**Setting the biaxial strain in the (111) plane to hit a target density for NbRh3 (Cu3Au type)**

To find the biaxial strain in the (111) plane that gives NbRh3 (Cu3Au type) a density of 11.77 g/cm³ (within 0.03 g/cm³), I ran UPET with PET-OMat-S at several settings. Keep in mind that the settings are limited to -3, -2, -1 and 0 %.

I started at 0 %. That gave 11.26 g/cm³. So far the value is too low. Since stretching a crystal usually lowers its density, the next setting should be -2 %. It gives 11.60 g/cm³. A linear estimate from the last two runs puts the target near -3.0 %. I used -3 %, the closest setting available. The result was 11.77 g/cm³. This lies within the tolerance of the target. The search took three runs.